The aim is a strain normal to the plane of -0.777 % (tolerance 0.070 %) for ScInO3 (P6_3/mmc), to be reached by varying the biaxial strain in the (0001) plane. Calculations use PBEsol in GPAW. Calculations are available only at -1, -0.5, +0.5 and +1 %.

The first run, at +0.5 %, gives -0.374 %.

The value obtained so far is too high. It is known that a crystal that is stretched in a plane usually gets thinner across it, so the search moves to +1 % and obtains -0.754 %. This lies within the tolerance, and the search ends after two runs.